The question addressed here is which of 17 crystals that contain titanium has a formation energy of -0.766 eV/atom, within 0.100 eV/atom. The formation energy is calculated for one candidate at a time with LAK in VASP 6.6.1.

Previous calculations have established the mean nearest-neighbour distance of each candidate, and these values are summarized in the table.

\begin{tabular}{lrr}
\hline
candidate & structure & mean nearest-neighbour distance (Å) \\
\hline
Ti3Ag & Pm-3n & 2.678 \\
ZrTiN2 & P-6m2 & 2.214 \\
Ti2Nb3N5 & I4/mmm & 2.159 \\
TiRh & CsCl type & 2.716 \\
TiRu & CsCl type & 2.694 \\
SrTi2PbO6 & P-6m2 & 2.141 \\
TiPbSe3 & P4mm & 2.553 \\
TiTaSi2 & R-3m & 2.562 \\
HfTiS4 & I-4m2 & 2.452 \\
Ti3NiSi8 & Pm-3m & 2.346 \\
ZrTiWSi6 & P2 & 2.556 \\
TiMo & Cmmm & 2.712 \\
ZrTiSi2 & P2/m & 2.624 \\
TiSi & Cmmm & 2.642 \\
Ti2SnPb3O9 & Cm & 2.050 \\
TiNiSi2 & P4/mmm & 2.604 \\
HfTiO4 & Pmmm & 2.014 \\
\hline
\end{tabular}

For crystals that contain titanium, the mean nearest-neighbour distance and the formation energy have been found to rise together in most cases, which informs the selection of the next candidate. The first calculation concerns ZrTiWSi6 and yields a formation energy of -0.307 eV/atom. Since the value exceeds the target, the search turns to a crystal with a smaller mean nearest-neighbour distance, namely HfTiS4 (2.452 Å). The result is -1.536 eV/atom. According to a straight line through the two most recent results, the target corresponds to a mean nearest-neighbour distance of about 2.517 Å. The candidate closest to this value is TiPbSe3, with 2.553 Å, and it produces -0.855 eV/atom. The value lies within the tolerance of the target, and the crystal sought has been identified after three runs.